Target: a density of 4.346 g/cm³ for HfTiO4 (Pmc2_1), within 0.010 g/cm³. Parameter: biaxial strain in the (100) plane. Method: PET-OMAD-S in UPET. Permitted settings for the runs: -1.5, -0.75, 0, +0.75 and +1.5 %.

The first run, at 0 %, gives 4.396 g/cm³.

Stretching a crystal usually lowers its density, and the value so far is too high. The next run accordingly uses +0.75 % and yields 4.341 g/cm³.

This meets the target of 4.346 g/cm³ within the tolerance, and the search stops here.

For exactly 4.346 g/cm³, interpolation between the runs gives a setting of about +0.682 %.